Among 13 films with (11-20) faces, the aim was to find one with a work function of 3.92 eV within 0.03 eV. The work function was calculated for one candidate at a time with PBEsol in GPAW. The table below gives the mean nearest-neighbour distance for each candidate, as obtained in previous calculations.

| candidate | crystal structure | film | mean nearest-neighbour distance (Å) |
|---|---|---|---|
| Co2AsI(11-20) | P-6m2 | 7.2 Å | 2.3669 |
| WSiC2(11-20) | R3m | 9.3 Å | 1.8976 |
| HfTaSi2(11-20) | R-3m | 7.3 Å | 2.5258 |
| TiP(11-20) | P6_3/mmc | 5.2 Å | 2.3531 |
| SiC(11-20) | P3m1 | 4.6 Å | 1.6841 |
| GaCuPtAs(11-20) | P3m1 | 5.7 Å | 2.4293 |
| AlNi(11-20) | R-3m | 4.1 Å | 2.4398 |
| VReB4(11-20) | P-6m2 | 8.6 Å | 1.8645 |
| Ga3Sb2As(11-20) | P3m1 | 6.3 Å | 2.5539 |
| SrYAl4Si4(11-20) | – | 8 Å, Y at the surface | 2.5974 |
| Cd2NF(11-20) | R-3m | 3.5 Å | 2.1993 |
| VAl(11-20) | WC type | 5.5 Å | 2.5122 |
| NbInSi2(11-20) | R3m | 3.4 Å | 2.5611 |

Earlier results for films with (11-20) faces showed that those with a larger mean nearest-neighbour distance mostly had a smaller work function. This guided the choice of candidates.

For Co2AsI(11-20), the first crystal calculated, the result was 4.48 eV.

The value was above the target. A crystal with a larger mean nearest-neighbour distance, SrYAl4Si4(11-20) at 2.5974 Å, was calculated next and yielded 3.90 eV.

This matched the target of 3.92 eV within the tolerance, so this crystal was the one being looked for.